Screening films that contain carbon for a chosen electron affinity

Our goal is a crystal with an electron affinity of 4.6 eV, allowing 0.1 eV either way. There are 8 films that contain carbon to choose from, and each calculation, done with LDA in Quantum ESPRESSO 7.5, covers one of them. All crystal structures were first relaxed with r2SCAN, and the calculations were then done on those structures.

We start from the band gap of the candidates, which earlier calculations provide:

```json
[
  {"candidate": "LiHC2O2(010)", "crystal structure": "P-1", "film": "14.1 Å", "band gap (eV)": 2.938},
  {"candidate": "CsCN(010)", "crystal structure": "Amm2", "film": "17.2 Å", "band gap (eV)": 4.092},
  {"candidate": "SnC(110)", "crystal structure": "zinc blende", "film": "8.9 Å, H-capped", "band gap (eV)": 1.748},
  {"candidate": "K2PtC2(11-20)", "crystal structure": "P-3m1", "film": "10.2 Å", "band gap (eV)": 0.610},
  {"candidate": "SiC(100)", "crystal structure": "C2/m", "film": "10.0 Å", "band gap (eV)": 0.743},
  {"candidate": "Al2CO(11-20)", "crystal structure": "P-6m2", "film": "8.6 Å", "band gap (eV)": 2.269},
  {"candidate": "CsCSN(100)", "crystal structure": "Pnma", "film": "15.9 Å", "band gap (eV)": 4.038},
  {"candidate": "Si6GeC(11-20)", "crystal structure": "R3m", "film": "3.7 Å", "band gap (eV)": 0.551}
]
```

Earlier results for films that contain carbon show that those with a larger band gap mostly have a smaller electron affinity. We use this to guide the choice.

Starting with K2PtC2(11-20), we get 2.0 eV.

Since the result is too low, Si6GeC(11-20) comes next. Its band gap of 0.551 eV is smaller. The calculation gives 4.6 eV.

This crystal fits the target, and the search is done.